# Which of the crystals that contain titanium has the wanted shear modulus

The target is a shear modulus of 91 GPa, within 3 GPa. There are 13 crystals that contain titanium to choose from. Candidates are calculated one by one, using SevenNet-0+D3(BJ) in SevenNet. We start from known values. Earlier calculations give the formation energy of all candidates, listed here.

| candidate | structure | formation energy (eV/atom) |
|---|---|---|
| TiO2 | rutile | -3.09 |
| Ba4Hf2TiPbO12 | I4/mmm | -3.01 |
| BaSrHfTiO6 | Pmmm | -3.36 |
| Hf2Ti2Br3N4Cl | Pm | -1.75 |
| TiSiN2O | Cc | -1.77 |
| CdTiO3 | R3c | -2.32 |
| Hf2Ti2BrN4Cl3 | Pm | -1.80 |
| Ti2BrN2Cl | Pmm2 | -1.63 |
| HfTiBr2N2 | P2_1/m | -1.71 |
| Sc4Zr2TiO12 | R-3 | -3.44 |
| MgZrTiO5 | Cmc2_1 | -3.13 |
| TiSiO4 | I4_1md | -2.86 |
| Ba3Ti2SnO9 | Cmm2 | -2.94 |

Among crystals that contain titanium, a higher formation energy mostly goes with a lower shear modulus. Earlier results show this. We use it to pick the next candidate.

1. First comes CdTiO3. Its result is 52 GPa.
2. Too low. The next candidate needs a lower formation energy. That is TiO2, at -3.09 eV/atom. Its result is 91 GPa.

That is close enough to 91 GPa. So this crystal is the answer. It took two runs.